We search for the biaxial strain in the (001) plane that brings the mean nearest-neighbour distance of Al2CuAgSe4 (I-4) to 2.4255 Å ± 0.0007 Å, using MACE-MPA-0+D3(BJ) in MACE. Calculations are available only at -2, -1, 0, +1 and +2 %.

A first calculation at +2 % returns 2.4359 Å.

The current value is too high. It is known that stretching a crystal usually moves its atoms apart. Accordingly, +1 % comes next and yields 2.4322 Å.

A straight line through the two latest results crosses the target at roughly -0.8 %. With -1 % as the nearest available setting, the run gives 2.4255 Å.

With the result this close to 2.4255 Å, within the tolerance, no further runs are needed. The search took three runs.